Which of 11 crystals of space group P3m1 that contain selenium has a band gap of 1.5 eV, within 0.1 eV? We calculate the band gap one candidate at a time with r2SCAN in VASP. Structural relaxation was done separately, with PBEsol.

For all candidates, the mean atomic mass is known in advance:

| candidate | mean atomic mass (u) |
|---|---|
| CdPb2SeS2 | 112 |
| ZnCdSe2 | 84 |
| Be3Cd3SeS5 | 50 |
| Zn3CdSe4 | 78 |
| Hg2SeS | 128 |
| ZnPb2SeS2 | 104 |
| HgPb2SeS2 | 126 |
| FePb2TeSe2 | 126 |
| Zn2SeS | 60 |
| Mg6TeSeS4 | 40 |
| Mg3Zn5SeS7 | 44 |

For crystals of space group P3m1 that contain selenium, earlier results suggest that the band gap is mostly smaller where the mean atomic mass is higher, and the search follows this trend.

1. We start with Mg3Zn5SeS7, which gives 2.3 eV.
2. The value is above the target. The next candidate should have a higher mean atomic mass. Zn3CdSe4 has 78 u, and it gives 1.5 eV.

With this result the crystal meets the target of 1.5 eV, and we stop after two runs.